**Finding the biaxial strain in its plane that gives W2Te3S (single layer) a chosen mean nearest-neighbour distance**

Our question concerns W2Te3S (single layer): which biaxial strain in its plane yields a mean nearest-neighbour distance of 2.5715 Å within 0.0010 Å? We proceed by running PET-OMat-S calculations in UPET 0.3.1. Calculations are available only at -1.5, 0, +1.5 and +3 %, so the answer has to be one of these settings.

A first calculation at 0 % yields 2.5798 Å.

−1.5 % is the next choice: the value is too high, and stretching a crystal usually moves its atoms apart. It yields 2.5720 Å. This lies within the tolerance, so 2.5715 Å counts as reached after two runs in total.